Using CHGNet 0.3.0 in the chgnet package, I look for the pressure at which the density of SrTiO3 (cubic perovskite) equals 5.104 g/cm³, within 0.007 g/cm³. For this exercise, runs are possible at 0, 1.5, 3 and 4.5 GPa only.

Starting at 0 GPa, I obtain 4.967 g/cm³. With the value too low, I look at what we know: pressure raises the density. This points me to 3 GPa, and that run gives 5.061 g/cm³. The linear estimate from the last two runs is about 4.4 GPa. I use 4.5 GPa, the nearest available setting, which gives 5.103 g/cm³. This is within the tolerance of the target, so I stop here after three runs.